**Data on ScZnTlC2 (P-4m2): pressure and the resulting lattice parameter c**

The lattice parameter c of ScZnTlC2 (P-4m2) is to be brought to 5.258 Å, within 0.020 Å, by adjusting the pressure. Each setting is calculated with PBE using VASP. Calculations are available only at the following settings: 0, 5, 10, 15 and 20 GPa.

Starting at 0 GPa, the result is 5.596 Å. As the result to date is too high, and because pressure usually shortens the lattice parameters, the search moves to 5 GPa. This gives 5.439 Å.

A straight line through the last two runs reaches the target at about 10.8 GPa. The nearest available setting is 10 GPa, which gives 5.337 Å. On a straight line through the two latest runs, the target falls at about 13.9 GPa. At 15 GPa, the nearest setting, the value is 5.266 Å. The result agrees with the target of 5.258 Å within the tolerance, so the search stops here.